Target: a surface energy of 1.829 J/m² for WSiGe (Pmmn), within 0.005 J/m². Variable: thickness of a film with (010) faces. Method: PBE in GPAW 26.7.0. Runs can be made only at 4, 8.1, 12.1 and 16.1 Å. Settings in between cannot be run.

At 12.1 Å, the first run gives 1.901 J/m². A second run is needed to find the direction, since the value is too high. At 8.1 Å it gives 1.857 J/m². The step was in the right direction. It was too small. At 4 Å the value is 1.827 J/m². The result is close enough to the target 1.829 J/m². No further run is needed.